## A wanted in-plane stress for Al2NiCu (P4/mmm) by adjusting the biaxial strain in the (001) plane

The question is which biaxial strain in the (001) plane gives Al2NiCu (P4/mmm) an in-plane stress of -3.0 GPa, with a tolerance of 0.3 GPa. PBE calculations in VASP settle it. Runs are restricted to -2, -1, +1 and +2 %, and the search is confined to these settings.

A first run at -1 % yields -1.4 GPa.

It is known that more stretching needs more tensile stress. Because the current value is too high, the next run used -2 % and obtained -3.0 GPa.

This is within the tolerance. The search is complete after two runs.